We look for the strain along [001] under uniaxial stress at which the volume per atom of TiN (rock salt) reaches 9.42 Å³ within 0.02 Å³, and answer this with PBE calculations in VASP. The available settings are -3, -1.5, 0, +1.5 and +3 %, and no others.

The first run, at +1.5 %, gives 9.71 Å³. The current result is too high. It is known that stretching a crystal usually gives it more volume. The search accordingly steps to 0 %, where the value becomes 9.61 Å³.

A linear estimate from the last two runs places the target near −2.8 %. We run at −3 %, the closest setting available, and obtain 9.42 Å³. The result meets the target within the tolerance, and the search stops after three runs.